The aim was to find the strain along [1-100] under uniaxial stress at which the mean nearest-neighbour distance of BN (P6_3/mmc) reached 1.450 Å, within 0.001 Å. Calculations with GFN1-xTB in tblite were used to answer this. The set of settings at which runs could be made was restricted to -1.5, -0.75, 0, +0.75 and +1.5 %.

At -1.5 %, the first run gave 1.432 Å. Because stretching a crystal usually moves its atoms apart, a result that was too low indicated which side to search next. The workflow ran -0.75 % and obtained 1.439 Å. A linear estimate from the last two runs put the target at about +0.43 %, so the next run was made at the nearest available setting, +0.75 %. It gave 1.448 Å. Since the last step had not gone far enough, the next run went on to +1.5 %. It gave 1.450 Å. With the result within the tolerance around the target of 1.450 Å, the search was complete after four runs.

The complete set of runs, in the order they were submitted, is given in the table that follows.

```
strain (%)  mean nearest-neighbour distance (Å)
-1.5                                      1.432
-0.75                                     1.439
0.75                                      1.448
1.5                                       1.450
```